Suppose we need the effective hole mass of SrBiIO2 (Cmcm) to be 1.58 mₑ, to within 0.01 mₑ. At which strain along [100] under uniaxial stress does that happen? Calculations with r2SCAN in VASP 6.6.1 can tell us. Before these calculations, the crystal structures had been relaxed with PBEsol. You cannot pick any value you like here. Runs are possible at -1.5, -1, -0.5 and 0 %, and at no other settings.

As a first run, we take −0.5 %. This gives 1.62 mₑ. This value is above the target, and one point alone does not show the direction to move. A second run at 0 % gives 1.66 mₑ. Next, we draw a straight line through the last two points. It meets the target near −1.00 %, so we run at −1 %, the closest setting, and get 1.58 mₑ. The run at −1 % gives 1.58 mₑ, close enough to 1.58 mₑ. We can stop here after three runs.